The aim is to identify, among 14 crystals of three elements, one with a density of 4.23 g/cm³ within 0.20 g/cm³, and to this end the candidates are calculated one at a time with PET-OMAD-S in UPET 0.3.1. The table below lists the candidates together with their mean atomic mass, which is already known.

| candidate | structure | mean atomic mass (u) |
|---|---|---|
| WMoC2 | Imm2 | 76.0 |
| Ca2SbI | R-3m | 82.2 |
| Al2InN3 | Immm | 35.1 |
| PdSiGe | P4/nmm | 69.0 |
| Mg5TeSe4 | Imm2 | 56.5 |
| AlCuSe2 | P-4m2 | 62.1 |
| ZnGeAs2 | Aem2 | 72.0 |
| Mg3HgS4 | P-4m2 | 50.2 |
| ZrNb2B6 | R-3m | 38.0 |
| La2CdGe | Amm2 | 115.7 |
| CsKS | half-Heusler | 68.0 |
| K4BrF3 | Pm-3m | 36.7 |
| KClO3 | R3m | 24.5 |
| GeC2N4 | Pn-3m | 21.8 |

The choice of candidates is guided by earlier results for crystals of three elements, in which the density is mostly higher where the mean atomic mass is higher. The search begins with La2CdGe, whose density comes out as 6.79 g/cm³. Because the value exceeds the target, Ca2SbI is tried next, since its mean atomic mass of 82.2 u is lower. It returns 4.10 g/cm³. This is accordingly the crystal that the search set out to find.